### Finding the biaxial strain in the (10-10) plane that gives GaN (wurtzite) a chosen mean nearest-neighbour distance

The target is a mean nearest-neighbour distance of 1.9541 Å for GaN (wurtzite), with a tolerance of 0.0005 Å. Runs with Tersoff in LAMMPS 22 Jul 2025 are made at different values of the biaxial strain in the (10-10) plane until it is met. Calculations are available only at 0, +1, +2 and +3 %.

A first run at 0 % gives 1.9479 Å.

The value so far is too low. It is known that stretching a crystal usually moves its atoms apart. The next run therefore uses +2 %, which gives 1.9538 Å.

With this value the target is reached within the tolerance. The search is complete.